**YFe2 (cubic Laves) and biaxial strain in the (111) plane: a step-by-step search for a wanted volume per atom**

The task is to find the biaxial strain in the (111) plane at which YFe2 (cubic Laves) has a volume per atom of 15.643 Å³, give or take 0.030 Å³. We use CHGNet 0.3.0 in the chgnet package and try one setting after another. Only -4.5, -3, -1.5 and 0 % are available as settings for the runs, and any answer must be chosen from among them.

To get started, we calculate at 0 % and obtain 16.108 Å³.

Because the current value is too high, we need to push it the other way. Here a basic physical fact helps: stretching a crystal usually gives it more volume. Following it, we choose -3 % and obtain 15.630 Å³.

The result lies within the tolerance, which means the search is finished. Reaching 15.643 Å³ took two runs.